Candidates from a set of 11 bismuth-doped crystals are calculated one at a time with MACE-MPA-0 in MACE 0.3.16, until one shows a change in volume per atom of 2.04 % within 0.10 %.

The following table gives the distance to the site's neighbours of each candidate as obtained in earlier calculations.

| candidate | crystal structure | defect | mean distance to neighbours (Å) |
|---|---|---|---|
| ZrCo2Si2 | I4/mmm | Bi-doped, cell of 25 atoms | 3.0112 |
| Zn5Se2S3 | I-4m2 | Bi-doped, cell of 50 atoms | 2.7155 |
| SiGeO4 | P2_12_12 | Bi-doped, cell of 24 atoms | 2.1339 |
| SiGeSn2O8 | Cmm2 | Bi-doped, cell of 24 atoms | 2.1785 |
| Ru4SiGe3 | R3 | Bi-doped, cell of 32 atoms | 2.6435 |
| ZnTe | wurtzite | Bi-doped, cell of 36 atoms | 3.0371 |
| Cu2ZnSnS4 | I-4 | Bi-doped, cell of 32 atoms | 2.7041 |
| InGaZnO4 | R3m | Bi-doped, cell of 28 atoms | 2.2920 |
| Al2HgS4 | spinel | Bi-doped, cell of 28 atoms | 2.6435 |
| Ga3SbAs2 | P3m1 | Bi-doped, cell of 36 atoms | 2.7024 |
| CdSe | zinc blende | Bi-doped, cell of 32 atoms | 2.8941 |

In earlier results for bismuth-doped crystals, the change in volume per atom is mostly smaller where the distance to the site's neighbours is larger. This guides which candidate we examine next.

For Bi-doped InGaZnO4, the first candidate, we obtain a change in volume per atom of 4.66 %.

The value exceeds the target, and we choose Bi-doped Zn5Se2S3, whose distance to the site's neighbours is larger at 2.7155 Å. It gives 1.99 %.

This crystal therefore matches the target of 2.04 %, and the search stops after two runs.